Among 11 crystals that contain lithium, I searched for one with a minimum direct gap within 0.1 eV of 1.2 eV, calculating the candidates one at a time with HSE06@PBE in GPAW. Before the calculations, the crystal structures had been relaxed with PBE+D3(BJ).

For all candidates, the mean atomic mass was known beforehand. It is listed here.

```json
[
  {"candidate": "Li2TeO3 (C2/c)", "mean atomic mass (u)": 31.58},
  {"candidate": "LiBiBr4 (C2/m)", "mean atomic mass (u)": 89.26},
  {"candidate": "LiAuI4 (P2_1/c)", "mean atomic mass (u)": 118.58},
  {"candidate": "LiH2N (P4_2/ncm)", "mean atomic mass (u)": 5.74},
  {"candidate": "LiAsI4 (C2/m)", "mean atomic mass (u)": 98.24},
  {"candidate": "Li2Mo6P3Cl3 (Pm)", "mean atomic mass (u)": 56.35},
  {"candidate": "LiInPBr (R3m)", "mean atomic mass (u)": 58.16},
  {"candidate": "LiGaNCl (R3m)", "mean atomic mass (u)": 31.53},
  {"candidate": "LiSe2ClO2 (Imm2)", "mean atomic mass (u)": 38.72},
  {"candidate": "LiH2N (Pccn)", "mean atomic mass (u)": 5.74},
  {"candidate": "LiGaCl4 (C2/m)", "mean atomic mass (u)": 36.41}
]
```

I relied on a trend seen in earlier results for crystals that contain lithium: where the mean atomic mass is higher, the minimum direct gap mostly falls. I started with LiBiBr4, which gives 3.5 eV. Since the result is too high, the next candidate has a higher mean atomic mass. I chose LiAuI4 (118.58 u), which gives 1.2 eV. This crystal meets the target of 1.2 eV, and I ended the search here.